Determination of the biaxial strain in the (0001) plane required for a target density in BN (P6_3/mmc)

For BN (P6_3/mmc), the biaxial strain in the (0001) plane required to bring the density to 2.34 g/cm³, within 0.01 g/cm³, was established by a series of LDA calculations with VASP 6.6.1. The search is limited to the values -1, -0.5, 0, +0.5 and +1 %, at which calculations can be performed.

A value of 2.41 g/cm³ resulted from the initial run at -0.5 %. The value obtained so far was too high. Since stretching a crystal usually lowers its density, the search moved to +0.5 %, which gave 2.36 g/cm³.

The target is reached at about +0.90 % according to a straight line through the last two results. At +1 %, the closest available setting, 2.33 g/cm³ was found. The deviation from the target of 2.34 g/cm³ is smaller than the tolerance, and the search was stopped at this point.